The density of ScAs (rock salt) should come to 6.2 g/cm³, within 0.1 g/cm³. The share of Sc replaced by La that achieves this is sought with PBEsol in VASP 6.6.1. At 0, 25, 50, 75 and 100 % a run is possible, and at no other setting.

Starting at 75 % yields 5.9 g/cm³. Too low so far. With a single point the direction is unknown, so 50 % is tried next, giving 5.6 g/cm³. The last two results, joined by a straight line, point to about 100 %. At 100 %, the closest setting, the value is 6.2 g/cm³. Close enough to 6.2 g/cm³. The search stops after three runs.

For reference, the runs in the order they were carried out:

| share replaced (%) | density (g/cm³) |
|---|---|
| 75 | 5.9 |
| 50 | 5.6 |
| 100 | 6.2 |